**Finding the share of Te replaced by Se that gives Cd2Pb3Te5 (C2/m) a chosen mean nearest-neighbour distance**

For Cd2Pb3Te5 (C2/m), which share of Te replaced by Se gives a mean nearest-neighbour distance of 2.94 Å, within 0.02 Å? We answer this with calculations in VASP 6.6.1, using r2SCAN. The choice of settings is limited to 0, 20, 60, 80 and 100 %, and no further values can be calculated.

The search starts at 60 %. The result there is 2.91 Å. The value is too low. A single run cannot tell us in which direction to move, so we try 100 % next, which gives 2.86 Å. The last two points, joined by a straight line, reach the target at about 36 %. The closest available setting, 20 %, gives 2.99 Å. The search ends without a setting that fits. Between 20 % and 60 %, which sit next to each other among the available settings, the results bracket 2.94 Å but both miss the tolerance. The nearer one is 60 %, giving 2.91 Å, and a straight-line estimate places the target at about 45 %.